### Picking out one of the crystals that contain gallium by its elastic constant C44

The task: find, among 9 crystals that contain gallium, a crystal whose elastic constant C44 is 29.19 GPa, within 3.00 GPa. Each candidate gets its own SevenNet-l3i5 calculation in SevenNet.

The next table collects the volume per atom for each candidate, as found in earlier calculations.

<table>
<tr><th>candidate</th><th>volume per atom (Å³)</th></tr>
<tr><td>Zr3GaMo3Sn (R3)</td><td>18.461</td></tr>
<tr><td>Al2GaInO6 (P-3m1)</td><td>10.570</td></tr>
<tr><td>Sr6GaBiO2 (P4/mmm)</td><td>27.978</td></tr>
<tr><td>Sc2GaInO6 (R3)</td><td>11.813</td></tr>
<tr><td>AlGa4InN6 (P3m1)</td><td>12.225</td></tr>
<tr><td>ZnGa2PbO6 (P-6m2)</td><td>12.357</td></tr>
<tr><td>ScAl2GaN4 (P-42m)</td><td>11.889</td></tr>
<tr><td>Ga2In2Sb3P (R3m)</td><td>30.526</td></tr>
<tr><td>Al2GaIn2P5 (R3m)</td><td>22.902</td></tr>
</table>

Earlier results on crystals that contain gallium point to a trend: where the volume per atom is larger, the elastic constant C44 is mostly lower. This trend guides the choice.

First we calculate Zr3GaMo3Sn, which gives an elastic constant C44 of 67.41 GPa.

Too high. A larger volume per atom should help, so we try Sr6GaBiO2 (27.978 Å³) and get 16.99 GPa.

The value is too low. Next comes Al2GaIn2P5, whose volume per atom of 22.902 Å³ is smaller, and it gives 31.12 GPa.

With this crystal the search is complete after three runs, since it is the one we are looking for.